For In4Cu3 (I4/mmm) I look for the biaxial strain in the (100) plane that brings the density to 8.306 g/cm³, give or take 0.020 g/cm³, using PBEsol in the unnamed code. I can only run the calculations at -1.5, 0, +1.5 and +3 %.

Starting point: 0 %, giving 8.224 g/cm³.

Stretching a crystal usually lowers its density. With the current value too low, that points me to -1.5 %, and the run there gives 8.293 g/cm³.

-1.5 % meets the target: 8.293 g/cm³, after two runs.